We look among 14 crystals that contain molybdenum for a Debye temperature of 415.1 K within 10.0 K, calculating one candidate after another with PBEsol in the unnamed code. Earlier calculations give the mean nearest-neighbour distance of each candidate:

| candidate | mean nearest-neighbour distance (Å) |
|---|---|
| TiMo8 (I4/mmm) | 2.694 |
| TaWMoN3 (R3) | 2.179 |
| VMoSi2Ge2 (Aem2) | 2.591 |
| PdMoSi2 (P4/mmm) | 2.587 |
| Hf2NbMo3N6 (P-62m) | 2.185 |
| VAl2Mo5 (P-4m2) | 2.508 |
| TiIr2Mo5 (P-4m2) | 2.522 |
| NbW4Mo (C2/m) | 2.733 |
| Ti3Mo3C2N4 (P-3m1) | 2.150 |
| HfMoCO (P3m1) | 2.210 |
| ZrTiMo2N4 (P3m1) | 2.143 |
| TiVMoC2 (R3m) | 2.073 |
| NbVMo2 (F-43m) | 2.703 |
| Rh3Mo (Cu3Au type) | 2.694 |

For crystals that contain molybdenum, earlier results link a larger mean nearest-neighbour distance mostly to a lower Debye temperature. The next candidate is picked accordingly.

Rh3Mo comes first and yields 515.2 K. Too high. Next is NbW4Mo, whose mean nearest-neighbour distance is larger (2.733 Å). Result: 393.3 K. Too low, hence NbVMo2, with mean nearest-neighbour distance 2.703 Å, which is smaller. It gives 405.9 K. The result meets 415.1 K within the tolerance, and this crystal is the one looked for.